This search identifies, among 9 crystals of space group Cmmm, a crystal whose maximum atomic spin moment equals 6.7 μB within 0.2 μB, calculating one candidate at a time (PBE+U, VASP 6.6.1).

From earlier calculations, the candidates have the following volumes per atom:

```
candidate     volume per atom (Å³)
KV2F7                         13.4
Ba5V4NiO15                    12.9
NaV2F7                        13.0
Ba4La2Fe7O15                  14.9
Ba5EuSi2Ge6                   30.6
Na4MgNi3F12                   12.6
RbV2F7                        13.8
EuCoSn3                       25.3
Li5FeF8                       10.4
```

Among crystals of space group Cmmm, a larger volume per atom has mostly gone with a larger maximum atomic spin moment in earlier results, and this guides the search. First, RbV2F7 is calculated: 1.9 μB. Too low. A larger volume per atom is needed, so Ba5EuSi2Ge6 (volume per atom 30.6 Å³) is calculated, giving 6.8 μB. The search stops here: this is the crystal sought.